### Finding the biaxial strain in the (0001) plane that gives LaY3O6 (R3) the volume per atom I want

To find the biaxial strain in the (0001) plane at which LaY3O6 (R3) has a volume per atom of 14.873 Å³ (within 0.009 Å³), I ran a series of PBEsol calculations with VASP. The calculations can only be done at -1.5, -1, -0.5 and 0 %, not at values in between.

A first calculation at -1 % comes out at 14.748 Å³. The value so far is too low, and since stretching a crystal usually gives it more volume, the next setting to try is -0.5 %, which gives 14.811 Å³.

Following a linear estimate based on the last two runs, the target lies near -0.01 %. The nearest available choice, 0 %, gives 14.876 Å³. That is within the tolerance of the target, so the search stops here.